The aim is to find, among 12 films with (11-20) faces that contain phosphorus, one whose ionisation energy comes to 5.9 eV, within 0.1 eV. I ran PBEsol in Quantum ESPRESSO 7.5 for one candidate at a time. From earlier calculations I already have the band gap of every candidate. They are listed here:

| candidate | crystal structure | film | band gap (eV) |
|---|---|---|---|
| Ga5As4P(11-20) | R3m | 4.0 Å | 1.6 |
| In5As2P3(11-20) | R3m | 6.3 Å | 0.5 |
| ZnGaPS(11-20) | R3m | 7.6 Å | 1.9 |
| AlGa2P3(11-20) | P3m1 | 7.7 Å | 1.2 |
| Al4GaP5(11-20) | R3m | 3.9 Å | 2.1 |
| AlGa3As3P(11-20) | R3m | 4.0 Å | 1.7 |
| Al2GaP3(11-20) | P3m1 | 5.8 Å | 0.4 |
| In4AsP3(11-20) | R3m | 10.5 Å | 0.9 |
| BaSrPI(11-20) | R3m | 9.2 Å | 1.3 |
| GaInBP3(11-20) | P3m1 | 7.5 Å | 0.9 |
| Ga4AsPN2(11-20) | – | 7 Å, P at the surface | 0.6 |
| Be3Si3SbP5(11-20) | – | 11 Å, Sb at the surface | 0.2 |

For films with (11-20) faces that contain phosphorus, the earlier data suggest a pattern: the band gap and the ionisation energy mostly rise together. So when I needed a higher ionisation energy, I looked at candidates with a larger band gap.

I started with Ga5As4P(11-20), whose ionisation energy came out as 5.3 eV. The value lies below the target, so I went on to ZnGaPS(11-20), whose band gap is larger (1.9 eV). It gave 5.7 eV. Following a straight line through the last two results leads to a band gap of about 2.0 eV. I ran Al4GaP5(11-20), the nearest remaining candidate at 2.1 eV, and obtained 5.9 eV. This crystal is the one I was looking for, so the search ends here.